A target density among crystals of two elements

Among 15 crystals of two elements, the aim is to find one with a density of 1.906 g/cm³, within 0.300 g/cm³, calculating one candidate at a time with LDA in CP2K 2026.2.

Already known for all candidates, the mean atomic mass is collected in the table below.

| candidate | mean atomic mass (u) |
|---|---|
| Si2Sn (Cm) | 58.29 |
| CoSi (P6_3/mmc) | 43.51 |
| Si7Ge (Cm) | 33.65 |
| Cr3Si (Pm-3n) | 46.02 |
| Si3Sn5 (P-43m) | 84.73 |
| NiSi2 (I4/mcm) | 38.29 |
| TiO2 (C222_1) | 26.62 |
| GaTe (P6_3/mmc) | 98.66 |
| Hg2Pb (P6/mmm) | 202.79 |
| Ti3Hg (Cu3Au type) | 86.05 |
| MoS2 (R-3m) | 53.36 |
| Sn3N4 (Fd-3m) | 58.88 |
| Mn3Fe (Cu3Au type) | 55.16 |
| MoC2 (P6_222) | 39.99 |
| Ti3Ag (Cu3Au type) | 62.87 |

Within crystals of two elements, earlier results show that the density is mostly higher where the mean atomic mass is higher. This tendency guides the selection.

A first calculation for Mn3Fe yields 9.193 g/cm³. Too high a result points to a lower mean atomic mass, and TiO2, at 26.62 u, is calculated next, yielding 1.874 g/cm³. The tolerance is satisfied, which identifies this crystal as the one the search was looking for.